This section looks for a crystal among 11 crystals of space group R3m that contain phosphorus whose longitudinal speed of sound is 7.653 km/s, give or take 0.080 km/s. Candidates are calculated one by one with PET-OMAD-S in UPET 0.3.1. Each candidate's mean atomic mass is known in advance, as the following table shows.

<table>
<tr><th>candidate</th><th>mean atomic mass (u)</th></tr>
<tr><td>Ga5As2P2N</td><td>57</td></tr>
<tr><td>CdRuBiP</td><td>113</td></tr>
<tr><td>Al2In3P4N</td><td>54</td></tr>
<tr><td>AlCdPS</td><td>51</td></tr>
<tr><td>GaAlP2</td><td>40</td></tr>
<tr><td>AlB3As2P2</td><td>34</td></tr>
<tr><td>Ga5As2PN2</td><td>56</td></tr>
<tr><td>Al2SbP</td><td>52</td></tr>
<tr><td>Al5As2PN2</td><td>34</td></tr>
<tr><td>Ga3In2As2P3</td><td>68</td></tr>
<tr><td>Ga3In2As4P</td><td>77</td></tr>
</table>

Earlier results for crystals of space group R3m that contain phosphorus show that those with a higher mean atomic mass mostly have a lower longitudinal speed of sound, which helps guide the choice here.

The first candidate is Al2SbP, with a longitudinal speed of sound of 5.448 km/s. The value falls short, so we move to AlB3As2P2, with a lower mean atomic mass of 34 u, and obtain 7.610 km/s. This candidate meets the target. For AlB3As2P2 we obtain 7.610 km/s, and the search ends after two runs.